**A target volume per atom among crystals of space group P3m1**

Which of 10 crystals of space group P3m1 has a volume per atom of 19.593 Å³, within 0.700 Å³, is determined by calculating the volume per atom for one candidate at a time with LDA in CP2K 2026.2. The mean atomic mass is already known for each candidate and is listed below.

```
candidate    mean atomic mass (u)
ZrSnS4                         56
Sc2Al3BN6                      22
CaAlSiH                        24
GaIn2Sb3                      111
Bi5SbTe5Se                    157
Cd3HgTe2SeS                   113
Al8Te2Se3S3                    50
Ca2AsCl                        48
Ga2PN                          46
Ge2SeS3                        53
```

For crystals of space group P3m1, earlier results indicate that the volume per atom is mostly larger where the mean atomic mass is higher. Candidates are chosen accordingly.

A value of 31.777 Å³ is calculated for the first candidate, GaIn2Sb3. A lower mean atomic mass is sought because the last value is too high. The candidate Ga2PN (46 u) is taken and gives 15.262 Å³. A linear estimate from the last two results places the target at a mean atomic mass near 63 u. The closest remaining candidate is ZrSnS4, at 56 u, which yields 21.431 Å³. A straight line through the last two results puts the target at a mean atomic mass of about 53 u. Of the remaining candidates, Ge2SeS3 comes nearest (53 u) and gives 19.175 Å³. This result is close enough to 19.593 Å³, and the crystal is taken as the one sought. In total, four runs were made.